This entry searches for the biaxial strain in the (100) plane at which In2SbAs (P-4m2) has a mean nearest-neighbour distance of 2.660 Å, within 0.001 Å. All runs use PET-OMAD-S+D3(BJ) in UPET. Runs are available only at -2.25, -1.5, -0.75 and 0 %.

At -1.5 %, the first run gives 2.651 Å. Current value: too low. It is known that stretching a crystal usually moves its atoms apart. That points to 0 %, which gives 2.670 Å. A straight line through the last two runs reaches the target at about -0.79 %. The nearest setting available is -0.75 %. It gives 2.660 Å. This meets the target of 2.660 Å. No further runs.